## Tuning the density of ZrHfN2 (Pmmn) by biaxial strain in the (001) plane

Runs with PBEsol in Quantum ESPRESSO determine at which biaxial strain in the (001) plane the density of ZrHfN2 (Pmmn) comes to 10.97 g/cm³, within 0.03 g/cm³. The available settings are limited to -2, -1, 0, +1 and +2 %.

First run at 0 %: 10.67 g/cm³. So far the result is too low, and because stretching a crystal usually lowers its density, the search moves to −1 %: 10.82 g/cm³. The last two runs, joined by a straight line, put the target at about −2.0 %. The run at −2 %, nearest available, gives 10.98 g/cm³. This meets the target within the tolerance. The search ends after three runs.